The question is which biaxial strain in the (0001) plane brings the density of GaIn3Se3S (P3m1) to 5.22 g/cm³, within 0.02 g/cm³. It is answered by PET-OMat-S+D3(BJ) calculations carried out with UPET. Runs are available at -1.2, 0, +1.2 and +2.4 % and at no intermediate or further settings.

The first calculation is done at 0 % and gives 5.19 g/cm³.

The result so far is too low. Since stretching a crystal usually lowers its density, the next run used -1.2 %, which gave 5.28 g/cm³. No available setting meets the target. The neighbouring settings -1.2 % and 0 % give results on either side of 5.22 g/cm³, both outside the tolerance. 0 % comes closest with 5.19 g/cm³, and linear interpolation places the target at about -0.4 %.